This memo tracks a search over 10 crystals that contain zinc. Target band gap: 0.57 eV, within 0.10 eV. Runs use PBEsol+D3(BJ) in Quantum ESPRESSO, one crystal at a time. All geometries come from a prior relaxation with PBEsol. Candidates and their known mean atomic mass:

```
candidate   structure  mean atomic mass (u)
MgZn2O3        Cmc2_1                 33.84
Mg3ZnO4          C2/m                 25.29
Ca2Zn3O5          R3m                 35.63
MgZn2O3        I4/mmm                 33.84
HgZnTe2           R3m                130.29
Mg2Zn3O5          R3m                 32.47
ZnCd3Se2S2       Cmm2                 78.08
Zn2TeSe           R3m                 84.33
Mg6ZnS7          R-3m                 31.12
Mg3ZnSi2O8      P-3m1                 23.03
```

In earlier results for crystals that contain zinc, mean atomic mass and band gap mostly move in opposite directions. A higher mean atomic mass points to a smaller band gap. The next candidate is picked on that basis.

MgZn2O3 (I4/mmm) is calculated first and gives 1.54 eV. Too high. We choose ZnCd3Se2S2, with a higher mean atomic mass of 78.08 u. It gives 0.79 eV. By a straight line through the last two results, the target lies near 91.06 u in mean atomic mass. Zn2TeSe is closest at 84.33 u. It gives 0.51 eV. This is the crystal that was looked for. The search ends after three runs.